At which share of I replaced by Br does the lattice parameter b of Ti2I3Cl3 (Pm) reach 5.965 Å, within 0.009 Å? This is determined by calculations with optB88-vdW in SIESTA. Only the settings 0, 33.3, 66.7 and 100 % are available for calculation.

The search begins at 66.7 %, which gives 5.892 Å. Below target. To learn the direction, 100 % is tried next: 5.834 Å. By a straight line through the two latest results, the target lies at about 25 %. The run at 33.3 %, nearest to it, gives 5.959 Å. The value is within the tolerance, and the search was stopped here, after three runs.